**The density of crystals of four elements: a search for a wanted value**

Among 15 crystals of four elements, we look for one whose density is 5.499 g/cm³, to within 0.200 g/cm³. Each candidate is calculated separately with rev-vdW-DF2, using VASP 6.6.1.

The table below lists the mean atomic mass of each candidate, which is already known.

| candidate | mean atomic mass (u) |
|---|---|
| AlGaSbP (R3m) | 62 |
| GePbSeS (Amm2) | 98 |
| Si4Ge2PbC3 (R3m) | 50 |
| MnBePCl (Cm) | 33 |
| HfVPtSe6 (P3m1) | 100 |
| Ga2GePbTe2 (C2/m) | 112 |
| ReSnSeS3 (P3m1) | 80 |
| Cd2Si2P3I3 (Cm) | 75 |
| MgCuSn2H6 (Amm2) | 33 |
| ZnGe2SnO4 (Cm) | 49 |
| InBiSb6Te12 (Pm) | 129 |
| TaPb3PO8 (R3m) | 74 |
| Mg2Ga2Te2S3 (P-3m1) | 60 |
| Ag2SnPbS5 (P3m1) | 78 |
| WMoTe3Se (P-3m1) | 124 |

Earlier results for crystals of four elements show that those with a higher mean atomic mass mostly have a higher density. We use this to guide the choice of candidates.

1. We begin with TaPb3PO8, which gives 8.164 g/cm³.
2. That lies above the target, so we look for a lower mean atomic mass. The choice is MnBePCl, whose mean atomic mass is 33 u, and the result is 2.798 g/cm³.
3. From a linear estimate based on the last two runs, the target should lie at a mean atomic mass near 54 u. The closest candidate left is Si4Ge2PbC3, with 50 u. Its result is 5.452 g/cm³.

This is close enough to the target, so we have found the crystal in question.